**Search among crystals that contain hydrogen for a wanted density of states near the Fermi level**

We searched 10 crystals that contain hydrogen for one with a density of states near the Fermi level of 0.33 states/eV per atom, within 0.01 states/eV per atom, calculating the density of states near the Fermi level of each candidate in turn with PBEsol in ABINIT.

Before the search began, we collected the volume per atom of each candidate from earlier calculations, as shown in the table.

```
candidate  structure  volume per atom (Å³)
NbH2        fluorite                 7.686
TiH2        fluorite                 6.981
ScZrH4          R-3m                 8.874
ScTiH4          R-3m                 7.804
ScHfH4          R-3m                 8.604
HfH2          I4/mmm                 8.475
ScH2        fluorite                 8.793
AlGePbH         P3m1                18.351
TiH2          I4/mmm                 6.958
InH2F         P4/mmm                15.253
```

The choice of the next candidate followed earlier results for crystals that contain hydrogen, in which a larger volume per atom was mostly accompanied by a lower density of states near the Fermi level.

The search began with TiH2 (I4/mmm). Its density of states near the Fermi level was calculated as 0.38 states/eV per atom. The result was above the target, and we moved to a larger volume per atom with HfH2 (8.475 Å³), which gave 0.17 states/eV per atom. From the last two results, a linear estimate pointed to a volume per atom of about 7.319 Å³. Among the remaining candidates, TiH2 (fluorite) was closest, with 6.981 Å³, and its result was 0.56 states/eV per atom. A straight line through the last two results put the target at a volume per atom of about 7.862 Å³. Of the candidates left, ScTiH4 came nearest, at 7.804 Å³, and it gave 0.33 states/eV per atom. This crystal met the requirement, and no further candidates were checked.